The number of layers at which WMo2S6 (Cm) attains a band gap of 1.150 eV, within 0.040 eV, is sought through calculations with PBE+D3(BJ) in GPAW. The computed data cover only the settings 1, 2, 3 and 4 layers.

Run one, at 3 layers, gives 0.988 eV. As the value is too low and the trend unknown, a second run at 2 layers yields 1.157 eV. This is within the tolerance of the target, and the search ends.